# Screening crystals that contain indium for a target bulk modulus

Here is how I searched 11 crystals that contain indium for a bulk modulus of 86.6 GPa, within 4.0 GPa. The runs used MACE-MPA-0 in MACE, one candidate at a time.

Earlier calculations give the formation energy for each candidate:

```
candidate	structure	formation energy (eV/atom)
Sc2InCo	P4/mmm	-0.41
In5Cu6Ag	P3m1	0.19
Al3InAu2	Fmm2	-0.15
Ti12AlIn3N4	Im-3m	-0.94
TmInAg2	Heusler	-0.36
AlIn2BSbAs3	Cm	0.06
AlIn5Ni3	P3m1	-0.15
Ga3InB2P6	C2	-0.19
InCuSi2O6	R3	-2.07
La2ScInO6	P4/mmm	-2.93
In3BiO6	R3	-1.61
```

The choice follows a trend seen for crystals that contain indium: where the formation energy is higher, the bulk modulus is mostly lower. First up was InCuSi2O6. The result was 165.4 GPa. Too high. Next was AlIn2BSbAs3, with a higher formation energy of 0.06 eV/atom. The result was 54.4 GPa. A straight line through the two latest results hits the target at a formation energy of about −0.56 eV/atom. The best match left is Sc2InCo, at −0.41 eV/atom, and it gave 84.7 GPa. That matches 86.6 GPa within the tolerance. This is the one. It took three runs.